# Screening of crystals that contain vanadium for a chosen maximum zone-centre phonon frequency without LO shift

Goal: a maximum zone-centre phonon frequency without LO shift of 732 cm⁻¹ (tolerance 20 cm⁻¹) among 11 crystals that contain vanadium. Method: PBE in VASP 6.6.1, one candidate per run. The table below lists the mean atomic mass of each candidate, which was already known.

```
candidate	structure	mean atomic mass (u)
Ta2VSi6	C222	64.6
VCrO4	I4_1md	27.8
VNi2Si	Pmm2	49.1
VSi2	Fddd	35.7
NbVC2	P-6m2	42.0
VPd3	Cu3Au type	92.6
TiVMnCo	P4mm	53.2
TaVN2	P-3m1	65.0
VAlO4	I-4m2	23.7
VF2	rutile	29.6
VGaC2	R3m	36.2
```

For crystals that contain vanadium, earlier results show that a higher mean atomic mass mostly goes with a lower maximum zone-centre phonon frequency without LO shift, and I choose the next candidate on that basis.

I started with Ta2VSi6 and obtained 415 cm⁻¹. To bring the value up, I picked VF2, with a lower mean atomic mass (29.6 u), and got 455 cm⁻¹. Since the value falls short of the target, I took VAlO4, whose mean atomic mass is lower at 23.7 u. The result was 714 cm⁻¹. This is the crystal the search was meant to find, and no further candidates need checking.